We search 16 crystals that contain antimony for a volume per atom of 12.85 Å³, allowing a deviation of 0.60 Å³. The calculations, one candidate at a time, use PBEsol in VASP.

To guide the choice, the table below lists the mean atomic mass of each candidate, which is already known.

```
candidate	structure	mean atomic mass (u)
Y8BiSb3S6	P-6m2	82
Ga4SbAsP2	Cm	67
Al2InSbN2	Imm2	53
Al2Ga2Sb3P	P-4m2	74
AlB4Sb2N3	Cm	36
AlIn3Sb2P2	R3m	85
Al2GaSbAs2	I-4m2	66
LiCu2SbS4	I-42m	48
SbAs	P4/mmm	98
GaIn4Sb2As3	Cm	100
AlCdSbS4	I-4	56
AlB2SbP2	I-4m2	39
SrZn2SbP	P3m1	74
GaAlSb2	F-43m	85
Sb4Te3Se3	C2/m	111
Al2GaSbN4	P-42m	38
```

Among crystals that contain antimony, earlier results show that the volume per atom is mostly larger when the mean atomic mass is higher, which gives us a sensible order in which to test the candidates.

The first candidate is AlB2SbP2, and the calculation gives 16.48 Å³.

The result lies above the target. Following the rule of thumb, we pick a crystal whose mean atomic mass is lower, namely AlB4Sb2N3 (36 u), and obtain 13.34 Å³.

This matches the target of 12.85 Å³, so the search stops after two runs.